Target: a band gap of 1.612 eV for Pb2TeSe (Cm), within 0.006 eV. Setting varied: share of Se replaced by S. Method: PBE0@PBE in GPAW 26.7.0. The structures used here come from an earlier relaxation with r2SCAN. Values are available at 0, 33.3, 66.7 and 100 %. Other settings have no entries.

First run: at 0 %, 1.479 eV. The first run used a setting at one end of the range. Its result was too low. Only settings on one side are left. The next run uses 33.3 % and gives 1.502 eV.

Still short of the target. We continue in the same direction to 66.7 %, which gives 1.567 eV. Drawing a straight line through the last two results puts the target near 90 %. The closest setting we can use is 100 %. The result is 1.609 eV. The result is within the tolerance, so no further run is needed.

Each run described above appears in the table below, in order.

| share replaced (%) | band gap (eV) |
|---|---|
| 0 | 1.479 |
| 33.3 | 1.502 |
| 66.7 | 1.567 |
| 100 | 1.609 |